The search covers 10 films that contain tungsten for a density of states near the Fermi level of 0.655 states/eV per atom ± 0.010 states/eV per atom. Each candidate is calculated separately with PBEsol in VASP.

For each candidate, the mean nearest-neighbour distance is available from earlier calculations. The values are as follows.

| candidate | crystal structure | film | mean nearest-neighbour distance (Å) |
|---|---|---|---|
| WSnTe2S2(110) | Imm2 | 16.1 Å | 2.5230 |
| Ta2WMo3(010) | – | 14 Å, W at the surface | 2.7098 |
| W2Mo(001) | I4/mmm | 9.5 Å | 2.6457 |
| WSiC2(11-20) | R3m | 7.7 Å | 1.8878 |
| W7Mo2(001) | – | 14 Å, Mo at the surface | 2.6837 |
| NbWSi2As2(100) | – | 8 Å, As at the surface | 2.6291 |
| W2MoN3(11-20) | P-6m2 | 5.7 Å | 2.0785 |
| HfWCN(11-20) | P3m1 | 7.4 Å | 2.0989 |
| WMoSi2Ge2(110) | C2/m | 12.0 Å | 2.5794 |
| W3P2N(100) | – | 8 Å, N at the surface | 2.2128 |

Earlier results for films that contain tungsten show that those with a larger mean nearest-neighbour distance mostly have a higher density of states near the Fermi level. This guides the choice of the next candidate.

Starting with WSiC2(11-20), the calculated density of states near the Fermi level is 0.406 states/eV per atom.

W3P2N(100) follows, chosen for its larger mean nearest-neighbour distance of 2.2128 Å. Result: 0.599 states/eV per atom.

To raise the value, WSnTe2S2(110) (mean nearest-neighbour distance 2.5230 Å, so larger) is tried: 0.273 states/eV per atom.

The rule of thumb fails for WSnTe2S2(110): its result is further from the target. Factors besides mean nearest-neighbour distance play a part. Ta2WMo3(010) follows, chosen for its larger mean nearest-neighbour distance of 2.7098 Å. Result: 0.658 states/eV per atom.

That meets the target within the tolerance. This crystal is the one sought, and the search ends here.